**Tuning the volume per atom of W3MoTe2Se6 (Pmm2) through the strain along [001] under uniaxial stress**

The aim of this part of the work was to locate the strain along [001] under uniaxial stress for which the volume per atom of W3MoTe2Se6 (Pmm2) equals 21.11 Å³ within a tolerance of 0.03 Å³. The calculations were carried out with PBE+D3(BJ) in VASP. Since runs are possible only at -2, -1, 0, +1 and +2 %, the answer is restricted to these values.

The search started from -2 %, which gives a value of 20.72 Å³. It is known that stretching a crystal usually gives it more volume. As the current result was too low, this pointed to 0 % as the next setting, and the run there gave 20.99 Å³. From a linear estimate through the previous two runs, the target should lie at about +0.9 %. The closest setting that can be used is +1 %, and it gives 21.12 Å³. This value lies within the tolerance, so the search was complete after three runs.